Among 12 bismuth-doped crystals that contain carbon, the aim was to find one with a substitution energy of 3.5 eV, within 0.1 eV. Each candidate was calculated separately with PBE in GPAW. From earlier calculations, the distance to the site's neighbours of every candidate was already known. These values are listed below.

```
candidate  crystal structure                      defect  mean distance to neighbours (Å)
SnGeSiC                  R3m  Bi-doped, cell of 32 atoms                             2.63
GeSiC2                 P-4m2  Bi-doped, cell of 32 atoms                             2.20
Si5SnC6                   Cm  Bi-doped, cell of 48 atoms                             2.19
SiGe4C5                   Cm  Bi-doped, cell of 30 atoms                             2.30
ZrSiC2                P6_3mc  Bi-doped, cell of 32 atoms                             2.26
Si5Ge3C2                  C2  Bi-doped, cell of 30 atoms                             2.41
Si2GeSnC2              I-4m2  Bi-doped, cell of 30 atoms                             2.30
SiC                     P3m1  Bi-doped, cell of 40 atoms                             2.16
GeSn2C                  P3m1  Bi-doped, cell of 36 atoms                             2.85
Si4SnC5                 P3m1  Bi-doped, cell of 40 atoms                             2.25
Si4Ge3C                P-43m  Bi-doped, cell of 32 atoms                             2.59
Si5GeSnC5               P3m1  Bi-doped, cell of 48 atoms                             2.26
```

The choice was guided by earlier results for bismuth-doped crystals that contain carbon, in which a larger distance to the site's neighbours was mostly found together with a lower substitution energy.

First, Bi-doped Si5Ge3C2 was calculated, giving a substitution energy of 2.0 eV. Since the result was below the target, I moved to a smaller distance to the site's neighbours and took Bi-doped GeSiC2 (2.20 Å). This gave 4.4 eV. The value was too high. The next candidate therefore had a larger distance to the site's neighbours: Bi-doped SiGe4C5, with 2.30 Å, which gave 2.8 eV. To bring the value up, a candidate with a smaller distance to the site's neighbours was needed. The choice was Bi-doped Si4SnC5, at 2.25 Å, and its result was 2.9 eV. The search was stopped because no untried candidate had a distance to the site's neighbours between 2.20 Å and 2.25 Å, which was the range where the results and the search rule placed the wanted crystal. The nearest value found was 2.9 eV, for Bi-doped Si4SnC5.